To find, among 13 films that contain aluminium, the one with a work function of 4.17 eV, within 0.04 eV, I calculated the candidates one by one using PBE in GPAW 26.7.0.

From earlier calculations, the mean nearest-neighbour distance of each candidate is already known, as the table below shows.

| candidate | crystal structure | film | mean nearest-neighbour distance (Å) |
|---|---|---|---|
| AlPd3Ge2(001) | – | 10 Å, Al at the surface | 2.50 |
| TiAlAs(010) | Fdd2 | 6.7 Å | 2.62 |
| AlIn2As3(001) | – | 8 Å, In at the surface | 2.65 |
| Al3Ni(111) | Cu3Au type | 6.7 Å | 2.64 |
| ZrAl(11-20) | WC type | 10.8 Å | 2.87 |
| AlFe(110) | CsCl type | 8.2 Å | 2.51 |
| Al5Co2(100) | C2/m | 4.2 Å | 2.58 |
| SrAl4(100) | I4/mmm | 4.5 Å | 2.83 |
| TaAl12(001) | Im-3 | 7.7 Å | 2.72 |
| AlFeCo2(110) | P4/mmm | 4.0 Å | 2.40 |
| Al2CuAgPt(001) | – | 9 Å, Pt at the surface | 2.51 |
| AlBSbAs(11-20) | R3m | 5.8 Å | 2.21 |
| MgAl2(010) | Cmmm | 18.9 Å | 2.91 |

Since earlier results for films that contain aluminium show that a larger mean nearest-neighbour distance mostly comes with a smaller work function, I let this guide the choice. My first choice was AlBSbAs(11-20), and its work function turned out to be 4.93 eV. That is too high, so next I took a crystal with a larger mean nearest-neighbour distance: AlFe(110), whose mean nearest-neighbour distance is 2.51 Å. It gave 4.57 eV. On a straight line through the previous two points the target falls at a mean nearest-neighbour distance of about 2.84 Å. Taking the nearest candidate left, SrAl4(100) (2.83 Å), gave 3.73 eV. From a straight line through the last two results I estimated a mean nearest-neighbour distance of about 2.66 Å, and AlIn2As3(001), at 2.65 Å, was the closest one still untried. Its result was 4.24 eV. Since the result was above the target, I moved to TaAl12(001), with a larger mean nearest-neighbour distance of 2.72 Å, and got 4.17 eV. That makes this crystal the one being looked for, and the search stops here.